Using PBE in the unnamed code, we look for the pressure that brings the band gap of Na2MgC2O6 (R-3) to 4.57 eV, with a tolerance of 0.01 eV. The available settings are limited to 0, 2.5, 5 and 7.5 GPa.

We start at 0 GPa and get 4.49 eV.

The value from the first run, made at one end of the range of settings, is too low. The remaining candidates all lie on one side of it. Taking 5 GPa next, we get 4.57 eV.

This lies within the tolerance around the target of 4.57 eV, and the search stops after two runs.